### A target band gap among crystals that contain chlorine

Using PySCF at the B3LYP level, we looked for a crystal among 8 crystals that contain chlorine whose band gap is 7.816 eV, within 0.200 eV, one calculation at a time. All structures were relaxed with PBEsol before these calculations.

For all candidates the mean atomic mass is already available:

```
candidate,structure,mean atomic mass (u)
CuCl,zinc blende,49.5
LiCl,zinc blende,21.2
Cd2AsCl,P3m1,83.8
AgCl,zinc blende,71.7
KCl,rock salt,37.3
K3BaSe2Cl,P4/mmm,64.0
CuCl,wurtzite,49.5
RbCl,rock salt,60.5
```

For crystals that contain chlorine, earlier results show that a higher mean atomic mass mostly goes with a smaller band gap. The choice of candidate follows this.

The search starts with K3BaSe2Cl, giving 2.110 eV. The result is below the target, so we moved to LiCl, whose mean atomic mass is lower at 21.2 u. It gives 7.772 eV. So this is the one, and the search is complete after two runs.